My aim was a crystal with a c-axis lattice thermal conductivity at 300 K of 41 W/(m K), within 1 W/(m K), chosen from 11 crystals that contain arsenic. I calculated each candidate's c-axis lattice thermal conductivity at 300 K in turn with PET-MAD-S 1.6 in UPET. Before choosing, it helps to look at the Debye temperature of the candidates, which earlier calculations have already supplied. The table below gathers them.

| candidate | structure | elastic Debye temperature (K) |
|---|---|---|
| B3SbAsP | P3m1 | 630.6 |
| Al3B2As3P2 | R3m | 517.0 |
| Al5SbAsP3 | R3m | 417.8 |
| Al4GaAs5 | I-4 | 367.8 |
| AlGa2As3 | I-4m2 | 338.7 |
| Al4AsP3 | R3m | 489.4 |
| Al2GaSb2As | I-4m2 | 294.1 |
| Al3Sb2As | I-4m2 | 308.4 |
| GaB2SbAs2 | P3m1 | 441.2 |
| Ga2InBi2As | I-4m2 | 197.2 |
| Al3Ga3Sb5As | P3m1 | 276.3 |

To pick the next candidate, I leaned on a pattern seen in earlier results for crystals that contain arsenic: where the Debye temperature is higher, the c-axis lattice thermal conductivity at 300 K is mostly higher as well.

The first candidate is B3SbAsP, and its c-axis lattice thermal conductivity at 300 K comes out as 87 W/(m K).

The value is too high, so the next candidate has a lower Debye temperature: Al4GaAs5, at 367.8 K, giving 40 W/(m K).

This is the crystal I was looking for, and the search ends after two runs.